## Finding the biaxial strain in the (001) plane at which CaZnSn2O4 (I4mm) reaches a chosen mean nearest-neighbour distance

Using VASP with PBE+D3(BJ), several runs were made to find the biaxial strain in the (001) plane at which CaZnSn2O4 (I4mm) has a mean nearest-neighbour distance of 2.099 Å, allowing a difference of 0.001 Å. No settings other than -2, -1, 0, +1 and +2 % can be used in the calculations.

Starting at -1 %, the calculated value is 2.083 Å. At this stage the value is too low. Since stretching a crystal usually moves its atoms apart, the search moved to +1 %, and the calculation there gave 2.098 Å. This result is close enough to the target of 2.099 Å, and the search stops after two runs.